The band gap of GaN (wurtzite) should come to 2.60 eV, within 0.03 eV. Calculations in the unnamed plane-wave code with LDA show at which isotropic strain this happens. Runs are possible only at -3, -2.4, -1.8 and 0 %.

Starting at 0 %, the calculation returns 2.13 eV.
The first run sits at an end of the available range, and its value is too low. This leaves settings on one side only. The next run uses -2.4 % and gives 2.62 eV.
With this result inside the tolerance, the search ends. It takes two runs in all.
To reach 2.60 eV exactly, interpolation suggests a setting of about -2.302 %.